Tuning the mean nearest-neighbour distance of InCuSn2P4 (I-4) through the strain along [001] under uniaxial stress

The aim is to find the strain along [001] under uniaxial stress that brings the mean nearest-neighbour distance of InCuSn2P4 (I-4) to 2.3768 Å within 0.0004 Å. We calculate this with PBEsol in VASP 6.6.1. We compute this quantity only at -1.2, 0, +1.2 and +2.4 %.

The first run, at 0 %, gives 2.3704 Å. Because stretching a crystal usually moves its atoms apart and the present value is too low, we choose +1.2 % as the next setting. It gives 2.3733 Å. A straight line through the last two runs reaches the target at about +2.6 %. The nearest available setting, +2.4 %, gives 2.3766 Å. With this value inside the tolerance around the target of 2.3768 Å, the search concludes.